## Finding a match for a given Debye temperature in crystals that contain antimony

Which of these 14 crystals that contain antimony has a Debye temperature of 320.38 K, within 6.00 K? We calculate the Debye temperature one candidate at a time, using PET-MAD-S 1.6 in UPET 0.3.1. Earlier calculations give the mean nearest-neighbour distance of each candidate:

\begin{tabular}{lr}
\hline
candidate & mean nearest-neighbour distance (Å) \\
\hline
Nb12BiSb3 (Fm-3) & 2.72 \\
Al3Ga2InSb6 (P31m) & 2.68 \\
Cd2Sb2O7 (C2/m) & 1.95 \\
Li2Zn2SbP (P-4m2) & 2.55 \\
AlInSbP (Pmm2) & 2.53 \\
BaSb2 (P6/mmm) & 3.26 \\
MgGeSbAs (P-4) & 2.57 \\
Ga2InSb2As (Cm) & 2.57 \\
Al2Ga3Sb3P2 (Imm2) & 2.47 \\
ScGaSb2 (R-3m) & 2.90 \\
Ga4SbAs2P (Pm) & 2.44 \\
Al2GaSb3 (I-4m2) & 2.67 \\
AlGa2InSb4 (Ima2) & 2.69 \\
AlGaInSb3 (Cm) & 2.69 \\
\hline
\end{tabular}

For crystals that contain antimony, earlier results show a trend: those with a larger mean nearest-neighbour distance mostly have a lower Debye temperature. The search uses this. Start: AlInSbP, with a Debye temperature of 275.30 K. Too low, so we look for a smaller mean nearest-neighbour distance. Al2Ga3Sb3P2 has 2.47 Å. It gives 315.28 K. At 315.28 K, Al2Ga3Sb3P2 is close enough to 320.38 K. The search ends after two runs.